This search looks for the pressure that gives NbW (Cmmm) a maximum zone-centre phonon frequency without LO shift of 233.73 cm⁻¹, to within 1.00 cm⁻¹. Each run is a PBE calculation in SIESTA 5.4.2. Calculations are available only at 0, 3, 6, 9 and 12 GPa.

At 6 GPa, the first result is 239.21 cm⁻¹. This exceeds the target. A second run is needed to find the direction. At 9 GPa, the value is 244.60 cm⁻¹. By a linear estimate, the target lies at about 2.9 GPa. The run is made at 3 GPa, the nearest possible setting. It yields 234.09 cm⁻¹. This is within the tolerance, and the search ended.